# Setting the share of In replaced by Ga for a given band gap of AlIn5N6 (P31m)

It is to be determined at which share of In replaced by Ga a band gap of 1.872 eV ± 0.100 eV is obtained for AlIn5N6 (P31m). PBE calculations are run in Quantum ESPRESSO for this. Runs can be performed at the following settings only: 0, 40, 60, 80 and 100 %.

The search is started at 0 %, where 0.225 eV results. Too low a value was returned by the first run, made at an extreme setting. This left settings on a single side, of which 40 % was taken next. It gave 0.818 eV. The value moved toward the target without reaching it. Going further, to 80 %, gives 1.568 eV. About 96 % is obtained as a linear estimate from the last two runs. 100 % is the nearest setting available, and 2.122 eV is found there. Between the neighbouring settings 80 % and 100 % the target of 1.872 eV is crossed, yet neither result falls within the tolerance. The best result, 2.122 eV, was obtained at 100 %. If a straight line is drawn between the two results, 1.872 eV is reached at about 91 %.